It is asked at which biaxial strain in the (010) plane the band gap of Pb4Te2SeS (Pmm2) reaches 0.470 eV, within 0.008 eV. The question is answered by calculations with PBE in VASP 6.6.1. The settings open to calculation are restricted to -1.6, -0.8, 0, +0.8 and +1.6 %.

A value of 0.446 eV results from the first run, at 0 %.
This value is too low. Since a single run does not show in which direction to proceed, a second run is made at -1.6 %. It gives 0.365 eV.
A straight line through the last two runs reaches the target at about +0.47 %. The nearest available setting is +0.8 %, which gives 0.484 eV.
The target of 0.470 eV lies between the results for the neighbouring settings 0 % and +0.8 %, but neither result falls within the tolerance. The closest is obtained at +0.8 %, with 0.484 eV. A linear interpolation between the two results reaches the target at about +0.51 %.

For reference, the runs are summarised below in the sequence in which they were made.

```
strain (%)	band gap (eV)
0	0.446
-1.6	0.365
0.8	0.484
```